For WSe2 (P6_3/mmc), the biaxial strain in the (0001) plane is adjusted until the density comes to 9.366 g/cm³, within 0.010 g/cm³. The density is calculated with PBE+D3(BJ) in VASP 6.6.1. Runs are available only at -0.5, 0, +0.5 and +1 %.

The search starts at 0 %. The result is 9.522 g/cm³. The last result was too high. The next setting was chosen on the side indicated by a known effect. That effect is that stretching a crystal usually lowers its density. With +1 %, the value is 9.370 g/cm³. The target of 9.366 g/cm³ is reached within the tolerance. The search ends here after two runs.